Finding a crystal with a set elastic constant C11 among crystals that contain oxygen

In this section I try to find which of 13 crystals that contain oxygen has an elastic constant C11 of 347.14 GPa to within 8.00 GPa, calculating the elastic constant C11 of one candidate after another with PBEsol in VASP. For each of the candidates, the formation energy had already been calculated previously, and the values are listed below.

| candidate | structure | formation energy (eV/atom) |
|---|---|---|
| GaHgO2 | P6_3/mmc | -1.22 |
| BaSrTi2O6 | Fm-3m | -3.24 |
| BaSr2Hf3O9 | P4/mmm | -3.48 |
| SrTiO3 | cubic perovskite | -3.28 |
| BaMoP2O8 | P-3m1 | -2.44 |
| YAgO2 | R-3m | -2.35 |
| ZrHfSn2O8 | P-4m2 | -2.62 |
| La2LuScO6 | P-6m2 | -3.55 |
| TlAgO2 | R-3m | -0.51 |
| Sc2SnPbO6 | R3 | -2.52 |
| RbAlC2O6 | R-3 | -2.03 |
| BeO | wurtzite | -2.85 |
| NaTiO2 | R-3m | -2.56 |

Among crystals that contain oxygen, previous results suggest that when the formation energy is higher, the elastic constant C11 is mostly lower, so this relation was used to select candidates.

1. The first candidate is Sc2SnPbO6, whose elastic constant C11 comes out as 254.99 GPa.
2. The result is too low, which points to a lower formation energy. The next candidate is therefore BaSr2Hf3O9, with a formation energy of -3.48 eV/atom, and it gives 366.60 GPa.
3. A linear estimate from the last two results places the target near a formation energy of -3.31 eV/atom. Among the candidates left, SrTiO3 is closest at -3.28 eV/atom, and its result is 348.76 GPa.

This is close enough to the target of 347.14 GPa, so this crystal is the one that was sought, found after three runs.